Using PET-OMAD-S in UPET 0.3.1, we search for the strain along [001] under uniaxial stress that brings the density of Nb2CN (P4/nmm) to 8.140 g/cm³, accepting any result within 0.006 g/cm³. We can run the calculation at -2.4, -1.6, -0.8 and 0 %, but not at settings between these values.

The search begins at -2.4 %, with a result of 8.254 g/cm³. Our current value was too high. Physics helps here: stretching a crystal usually lowers its density. That fixes the side of the next setting, -0.8 %, and the run there gave 8.174 g/cm³.

Drawing a straight line through the last two results puts the target at roughly -0.12 %. The next run was therefore at 0 %, the nearest available setting, and gives 8.138 g/cm³. This lies close enough to the target value of 8.140 g/cm³, so no further runs are needed.